Finding the biaxial strain in the (0001) plane at which SrSb2O6 (P-31m) reaches a target density

The aim is to find the biaxial strain in the (0001) plane at which SrSb2O6 (P-31m) has a density of 5.438 g/cm³, within 0.010 g/cm³. Each run is a PBE calculation in VASP. The available settings are -3.6, -2.4, -1.2 and 0 %, and runs at any other setting are not possible.

Starting at 0 % gives 5.230 g/cm³. Because stretching a crystal usually lowers its density, a value that is too low calls for a move toward -2.4 %. That run gives 5.368 g/cm³. A linear estimate from the last two runs puts the target near -3.6 %. The next run is at -3.6 %, the closest setting available, and gives 5.441 g/cm³. That meets the target of 5.438 g/cm³. Search complete.